## Tuning SiGe (Ama2) to a target ionisation energy by way of the thickness of a hydrogen-capped film with (010) faces

Target: an ionisation energy of 5.2 eV for SiGe (Ama2), within 0.1 eV, to be reached by adjusting the thickness of a hydrogen-capped film with (010) faces. Runs use PBEsol in Quantum ESPRESSO 7.5. We can run at 5.5, 11.1, 16.6 and 22.2 Å, nothing in between.

First run at 11.1 Å gives 4.7 eV. The value is below the target. A single run says nothing about direction, so 16.6 Å is tried as well and gives 4.6 eV. The last step went the wrong way, so the next run is at 5.5 Å, on the other side. It gives 5.2 eV. The search ends with this run, as the result lies within the tolerance.